We want the pressure at which B3AsP2 (Pmm2) has a minimum direct gap of 1.930 eV, within 0.007 eV. To find it, runs are made with HSE06 in PySCF 2.15.1. The calculations use structures that had previously been relaxed with PBEsol. The choice of settings is limited to 0, 4, 8 and 16 GPa, and no further values can be calculated.

The search starts at 0 GPa. The result there is 2.080 eV. With the first setting already at the limit of the range and its result too high, every remaining candidate lies on one side. Next in line is 8 GPa, with a result of 2.003 eV. From the last two runs, a linear estimate places the target near 15.6 GPa. The run at 16 GPa, the nearest available, yields 1.932 eV. This is within the tolerance of the target, and the search is complete.